Which of 15 films that contain bismuth has a minimum direct gap of 0.7 eV, within 0.1 eV, was determined by calculating the minimum direct gap of the candidates one by one with PBEsol in GPAW. The following table lists the candidates together with their mean nearest-neighbour distance, taken from earlier calculations.

\begin{tabular}{lrrr}
\hline
candidate & crystal structure & film & mean nearest-neighbour distance (Å) \\
\hline
InBiTe2(11-20) & R-3m & 9.0 Å & 3.000 \\
AgBi2S3Cl(010) & P2\_1/m & 4.0 Å & 2.467 \\
Bi4Te3S3(010) & Cm & 8.4 Å & 2.702 \\
AgBiSCl2(100) & Cmcm & 8.0 Å & 2.572 \\
Li3Bi(0001) & P6\_3/mmc & 16.9 Å & 2.732 \\
Cd2BiAs(010) & – & 8 Å, Bi at the surface & 2.698 \\
AlGaBi2(11-20) & P3m1 & 8.9 Å & 2.721 \\
AlBBiAs(11-20) & R3m & 3.9 Å & 2.181 \\
NaBiS2(11-20) & R-3m & 12.0 Å & 2.661 \\
B3BiSbAs(11-20) & P3m1 & 7.3 Å & 2.145 \\
NaBiTe2(11-20) & R3m & 10.5 Å & 2.918 \\
BaNaBi(10-10) & P-62m & 14.8 Å & 3.333 \\
Li2LuBiS4(010) & C2/m & 3.8 Å & 2.423 \\
CaMg2Bi2(0001) & P-3m1 & 15.2 Å & 2.944 \\
Na3Bi(0001) & P6\_3/mmc & 9.6 Å & 3.142 \\
\hline
\end{tabular}

Candidates were selected with the help of earlier results for films that contain bismuth, which show that a larger mean nearest-neighbour distance mostly coincides with a smaller minimum direct gap. The calculation for AgBi2S3Cl(010), chosen as the first candidate, yielded 1.5 eV. Since the value exceeded the target, NaBiTe2(11-20), with a larger mean nearest-neighbour distance of 2.918 Å, was calculated next, yielding 1.0 eV. A straight line through the last two results put the target at a mean nearest-neighbour distance of about 3.189 Å. Of the candidates left, Na3Bi(0001) came nearest, at 3.142 Å, and gave 0.2 eV. Fitting a straight line to the last two results pointed to a mean nearest-neighbour distance of about 3.002 Å. Next was InBiTe2(11-20), with 3.000 Å, the nearest available. Result: 0.3 eV. A crystal with a smaller mean nearest-neighbour distance was required, since the result was too low. For CaMg2Bi2(0001), with 2.944 Å, the calculation yielded 0.7 eV. Since this result lies within the tolerance, the search was concluded with this crystal.